To find a crystal among 9 crystals of space group P-3m1 that contain titanium with a Fermi velocity of 2.535 ×10⁵ m/s to within 0.060 ×10⁵ m/s, sequential PBE calculations were carried out in FLEUR MaX-R8.1. The calculations were carried out on structures relaxed with PBEsol. The table below gives the known mean atomic mass of each candidate.

```
candidate	mean atomic mass (u)
ZrTiN2	42
Ti2Mo	64
TiAg	78
ZrTi	70
TiMoN2	43
LiTiS2	30
TiAl	37
TiCrSb2	86
HfTiN2	64
```

The selection relied on a trend observed earlier for crystals of space group P-3m1 that contain titanium: where the mean atomic mass was higher, the Fermi velocity was mostly lower. The search started with ZrTiN2 and obtained 3.670 ×10⁵ m/s. The result exceeded the target, so a candidate with a higher mean atomic mass was calculated next. For ZrTi, with 70 u, the result was 2.507 ×10⁵ m/s. This crystal was therefore identified as the one sought, and the search ended after two runs.